### The biaxial strain in the (010) plane at which TiO2 (Pbcn) reaches the target in-plane stress

For TiO2 (Pbcn), the in-plane stress is to be brought to −1.63 GPa, within 0.40 GPa, by varying the biaxial strain in the (010) plane. Calculations with Buckingham in LAMMPS 22 Jul 2025 supply the values. Runs can be performed at -1, -0.5, +0.5 and +1 % and at no other settings.

A first calculation at +1 % yields 3.72 GPa. The value so far is too high. Since more stretching needs more tensile stress, the next setting is −0.5 %. It gives −1.86 GPa. This meets the tolerance. The search is complete. Interpolation between the runs gives about −0.438 % for a value of exactly −1.63 GPa.